For Mo4Te2SeS5 (Cm), the biaxial strain in the (100) plane giving a minimum direct gap of 1.696 eV within 0.020 eV is located by calculations with PBE0@PBE in GPAW 26.7.0. The geometries used here had been relaxed with rev-vdW-DF2. Calculations are available only at the following settings: -1.5, -0.75, 0, +0.75 and +1.5 %.

At −1.5 %, the first run yields 2.083 eV. The first run used the extreme setting at one end of the available range, and its value was already too high. Only settings on one side of it could therefore bring the value down, and the next run used 0 %, which gave 1.911 eV.

The linear estimate from the last two runs is about +1.87 %. The run is made at +1.5 %, the nearest available setting, and gives 1.710 eV. The result agrees with the target of 1.696 eV within the tolerance, so no further runs were made.